**Locating the biaxial strain in the (100) plane that yields a desired volume per atom for Sr2RuSnO6 (C2/m)**

We determine the biaxial strain in the (100) plane at which Sr2RuSnO6 (C2/m) attains a volume per atom of 13.1 Å³ to within 0.1 Å³, using MACE-MPA-0 in MACE. No setting other than -1, 0, +1 and +2 % can be sampled.

At 0 %, the initial calculation yields 13.3 Å³.

−1 % is chosen next because the value is too high and stretching a crystal usually gives it more volume. This run gives 13.1 Å³.

This value falls inside the tolerance, which concludes the search.